We look for the thickness of a film with (010) faces that brings the electron affinity of Cd3HgSe2S2 (Cm) to 4.42 eV. A deviation of 0.03 eV is allowed. The method is PBE, in VASP. Runs are possible only at 4.3, 6.5, 8.6 and 10.8 Å.

First run: 10.8 Å. Result: 4.52 eV.

The first value was too high, and it came from an end setting. Only one direction is open. The next run uses 8.6 Å and gives 4.44 eV.

Result: 8.6 Å gives 4.44 eV. This is close enough to 4.42 eV. In total, two runs were made.